### Crystals that contain zinc: screening by volume per atom

Search among 12 crystals that contain zinc for one with a volume per atom of 18.468 Å³, with a tolerance of 0.600 Å³. The volume per atom of each candidate is calculated in turn, with LDA in SIESTA.

For guidance, the table gives the known mean atomic mass of every candidate.

\begin{tabular}{lr}
\hline
candidate & mean atomic mass (u) \\
\hline
Zn2Al3InO8 (R-3m) & 32.47 \\
MgZn2CdO4 (R3m) & 41.43 \\
ZnCdSn2O6 (R3) & 51.12 \\
ZnGe2SnN4 (Cm) & 48.17 \\
MnZn2O3 (Imm2) & 38.95 \\
ZnSbAsO (P4/nmm) & 69.52 \\
Mg2Zn3CdTe2Se4 (Cm) & 77.35 \\
ZnAl3GaCdO8 (R3m) & 32.60 \\
Zn2PI (P3m1) & 72.16 \\
MgZn6O7 (C2/m) & 37.76 \\
SrZn2As2 (P-3m1) & 73.64 \\
ZnPbS2 (P-6m2) & 84.17 \\
\hline
\end{tabular}

Guiding the choice: in earlier results for crystals that contain zinc, those with a higher mean atomic mass mostly had a larger volume per atom. First candidate: ZnAl3GaCdO8, with a volume per atom of 10.001 Å³. With the value too low, ZnCdSn2O6 comes next for its higher mean atomic mass of 51.12 u, and it gives 11.857 Å³. The result lies below the target, so the search moves to a higher mean atomic mass. Zn2PI, at 72.16 u, gives 24.203 Å³. With the value too high, ZnSbAsO comes next for its lower mean atomic mass of 69.52 u, and it gives 16.540 Å³. All four runs are done, and the search stops without a crystal that meets the target of 18.468 Å³. By the rule we followed and the values in hand, the mean atomic mass should lie between 69.52 u and 72.16 u. Among the candidates not yet tried, none lies there. Best so far: ZnSbAsO, with 16.540 Å³.